Using PBE in SIESTA 5.4.2, we calculate the work function of one candidate at a time, looking among 9 films that contain iridium for one that gives 4.7 eV within 0.1 eV. Earlier calculations give the mean nearest-neighbour distance for every candidate, as shown in the following table.

```
candidate        crystal structure                     film  mean nearest-neighbour distance (Å)
IrRu(110)                   P4/mmm                    7.6 Å                                 2.61
IrWO4(100)                 P-42_1m                    6.9 Å                                 1.91
RhIrO4(100)                   Cmmm                    6.4 Å                                 1.96
Ti2Al3Ir(010)                    –  12 Å, Ir at the surface                                 2.69
NiIrGe2(100)                Pmn2_1                    7.3 Å                                 2.42
Ti2PtIrSi4(010)                  –  13 Å, Ir at the surface                                 2.49
PtIrO4(010)                   Cmmm                   12.9 Å                                 1.98
AlCoPtIr(110)                    –   8 Å, Pt at the surface                                 2.51
IrO2(110)                   rutile                    9.5 Å                                 1.97
```

Among films that contain iridium, earlier results show that the work function is mostly smaller when the mean nearest-neighbour distance is larger. This guides our choice of candidate.

To begin, we take AlCoPtIr(110), which gives 5.3 eV.

To bring the value down toward the target, we try Ti2Al3Ir(010), with a larger mean nearest-neighbour distance of 2.69 Å. The result is 3.5 eV.

A linear estimate from the last two results suggests a mean nearest-neighbour distance of about 2.57 Å. Among the crystals still left, IrRu(110) is nearest, at 2.61 Å. Its result is 4.9 eV.

The search is now finished, and it has not found the crystal we were after. From the rule behind the search and the values computed so far, the mean nearest-neighbour distance should fall between 2.61 Å and 2.69 Å. Checking the remaining candidates shows that none of them is in this range. The nearest result came from IrRu(110), at 4.9 eV.